Searching among crystals that contain zinc for a wanted effective electron mass

Which of 11 crystals that contain zinc has an effective electron mass of 0.163 mₑ, within 0.010 mₑ? We calculate the effective electron mass with r2SCAN+D3(BJ) in the unnamed plane-wave code, one candidate at a time.

Before we start, it helps to look at the minimum direct gap of each candidate, which is known from earlier calculations.

| candidate | structure | minimum direct gap (eV) |
|---|---|---|
| Zn2Al2Se5 | P-3m1 | 1.01 |
| Zn2SiSnO6 | R3 | 3.31 |
| ZnH10C10N2F4 | P2_1/c | 3.00 |
| ZnGaIn3CdO8 | R3m | 1.85 |
| Mg3Zn2O5 | R-3m | 3.75 |
| ZnSiN2 | P3m1 | 1.25 |
| ZnS | zinc blende | 2.77 |
| ZnSn3O4 | I4mm | 2.22 |
| ZnSi2H6 | P2_1/c | 3.16 |
| Zn5CdTe5S | P3m1 | 0.75 |
| ZnGa2CdCu2S6 | P1 | 0.88 |

For crystals that contain zinc, earlier results suggest that a larger minimum direct gap usually goes with a larger effective electron mass. This helps us decide which candidate to try.

Starting with ZnGaIn3CdO8, we get an effective electron mass of 0.214 mₑ. We are above the target, so we go to ZnSiN2, whose minimum direct gap of 1.25 eV is smaller. This gives 0.267 mₑ. Against our expectation, ZnSiN2 gives a result further from the target. Clearly more than the minimum direct gap matters here, and we carry on. To bring the value down toward the target, we try Zn2Al2Se5, with a smaller minimum direct gap of 1.01 eV. The result is 0.303 mₑ. This is a reminder that a rule of thumb can fail: Zn2Al2Se5 took us further from the target. The minimum direct gap is not the only factor, so we keep searching. To bring the value down toward the target, we try Zn5CdTe5S, with a smaller minimum direct gap of 0.75 eV. The result is 0.167 mₑ. This crystal matches the target closely enough, and the search is complete.